Using VASP 6.6.1 with r2SCAN+D3(BJ), we search for the biaxial strain in the (10-10) plane at which SiO2 (P6_222) reaches a minimum direct gap of 6.19 eV, within 0.02 eV. These calculations start from structures that had been relaxed with PBE, not with the method used for the values themselves. Calculations are available only at the following settings: -3, -1.5, 0, +1.5 and +3 %.

The first run, at 0 %, gives 6.33 eV. This lies above the target. To learn which way the value moves, we add a run at +3 %, and it gives 6.03 eV. A linear estimate from the last two runs puts the target at about +1.4 %. The nearest setting we can use is +1.5 %, and it gives 6.20 eV. This lies close enough to the target, and we stop here.

The following table gathers every run from this section, in the order in which it was performed.

```
strain (%),minimum direct gap (eV)
0,6.33
3,6.03
1.5,6.20
```